This section looks for the pressure that gives TiCoAs (half-Heusler) a maximum zone-centre phonon frequency without LO shift of 308.5 cm⁻¹, within 1.0 cm⁻¹. All runs use PBEsol in VASP 6.6.1. Calculations are available only at 0, 2.5, 5 and 10 GPa.

Run 1 is at 0 GPa and gives 293.9 cm⁻¹. A value that is too low came from the first run. That run used a setting at the end of the range. The remaining candidates all lie on one side. 2.5 GPa comes next. The result is 301.6 cm⁻¹. The last two runs define a straight line. It meets the target at about 4.7 GPa. The next run is at 5 GPa, the nearest available setting, and gives 308.8 cm⁻¹. The tolerance is met. The search took three runs in total.